# Using biaxial strain in the (001) plane to adjust the volume per atom of Ga2PN (P4/mmm)

For Ga2PN (P4/mmm), the volume per atom depends on the biaxial strain in the (001) plane. We look for the setting that gives 13.12 Å³, within 0.04 Å³, using r2SCAN in the unnamed plane-wave code. Runs can only be made at -2.4, -1.2, 0, +1.2 and +2.4 %.

The first run, at 0 %, gives 13.32 Å³.

Here the result is too high. Since stretching a crystal usually gives it more volume, we can tell where to look rather than guess. The next run uses −2.4 %, and it yields 12.90 Å³.

The last two runs define a straight line. It meets the target at about −1.1 %, so we take the nearest setting, −1.2 %. The result is 13.10 Å³.

That value is near enough to the target, so we stop after three runs.